Screening point defects in crystals that contain gallium for a chosen substitution energy

Using r2SCAN in the unnamed plane-wave code, we calculate the substitution energy of 13 point defects in crystals that contain gallium one at a time until we find one that reaches 1.39 eV within 0.10 eV. Before starting, we list the distance to the site's neighbours of each candidate, which is known from earlier calculations.

| candidate | crystal structure | defect | mean distance to neighbours (Å) |
|---|---|---|---|
| ZnAlGaSe4 | I-4 | Cd-doped, cell of 35 atoms | 2.62 |
| AlGa5As6 | R3 | Si-doped, cell of 24 atoms | 2.41 |
| Ti3Ga | P6_3/mmc | Pb-doped, cell of 24 atoms | 2.91 |
| Al2Ga2AsPN2 | P2 | Si-doped, cell of 32 atoms | 2.36 |
| Ga2TeS2 | I4_1md | Pb-doped, cell of 30 atoms | 2.80 |
| Al3GaP2N2 | P3m1 | In-doped, cell of 32 atoms | 2.21 |
| MgScGaSnN4 | Pm | Si-doped, cell of 32 atoms | 2.51 |
| ZnGa2O4 | spinel | Bi-doped, cell of 28 atoms | 2.20 |
| Ga3In5Ir4 | P-43m | Sn-doped, cell of 24 atoms | 2.70 |
| GaIn3Te4 | I-42m | Ge-doped, cell of 32 atoms | 2.74 |
| Mg2GaCuSe4 | I-42m | I-doped, cell of 40 atoms | 2.85 |
| ZnAlGaO4 | Imma | In-doped, cell of 28 atoms | 2.09 |
| Ti2GaN | P6_3/mmc | Al-doped, cell of 32 atoms | 2.89 |

For point defects in crystals that contain gallium, earlier results suggest that the distance to the site's neighbours and the substitution energy tend to move in opposite directions: a larger distance to the site's neighbours mostly comes with a lower substitution energy. This helps us choose among the candidates.

The first candidate is Ge-doped GaIn3Te4, and the calculation gives a substitution energy of 1.27 eV. To raise the result, a candidate with a smaller distance to the site's neighbours is selected: Sn-doped Ga3In5Ir4 (2.70 Å), giving 0.05 eV. The result for Sn-doped Ga3In5Ir4 moved away from the target, against the rule of thumb, so the distance to the site's neighbours is evidently not all that counts. We nevertheless continue the search. Since the value is too low, the search turns to a smaller distance to the site's neighbours, choosing Si-doped AlGa5As6 (2.41 Å). It gives 1.78 eV. A straight line through the last two results puts the target at a distance to the site's neighbours of about 2.48 Å. Of the crystals left, Si-doped MgScGaSnN4 comes nearest, with 2.51 Å, and it gives 3.87 eV. Against the rule of thumb, the result for Si-doped MgScGaSnN4 moved away from the target, so the distance to the site's neighbours alone does not settle the matter. We proceed with the next step. As the last result is too high, we pick Cd-doped ZnAlGaSe4, whose distance to the site's neighbours of 2.62 Å is larger, and find 1.46 eV. Since this is within the tolerance of the target, this crystal is the one we were looking for.